The aim was to find, among 12 crystals that contain aluminium, a crystal whose minimum direct gap is 3.3 eV to within 0.1 eV. Each candidate was calculated separately using PBE in GPAW 26.7.0.

The table below gives the formation energy of the candidates, taken from earlier calculations.

```
candidate,structure,formation energy (eV/atom)
MgAlSe2I,P2/m,-0.7297
Y2ScAlO6,P4/mmm,-3.0772
Rb2Al2SO3,R-3m,-2.1590
NbAlC2,P6_3mc,0.0371
LaSc2AlO6,P-3m1,-3.0366
AlGa5P6,P3m1,-0.4424
ScAlCdTe4,I-4,-0.6212
AlInAs2,P3m1,-0.3352
TaAlO4,Cmc2_1,-2.6663
Ga3AlN4,P3m1,-0.6285
CaAl4PbS8,P422,-1.1781
Al2SiO5,C2/c,-2.7739
```

Earlier results for crystals that contain aluminium show that those with a higher formation energy mostly have a smaller minimum direct gap, and this is used to guide the choice of candidates.

Starting with Al2SiO5, the result is 5.4 eV. That is too high, so the next candidate should have a higher formation energy: MgAlSe2I, at -0.7297 eV/atom. It gave 1.3 eV. Since the result is below the target, I chose a crystal with a lower formation energy, namely TaAlO4 (-2.6663 eV/atom), which gave 3.3 eV. With this result, the crystal sought has been found, after three runs.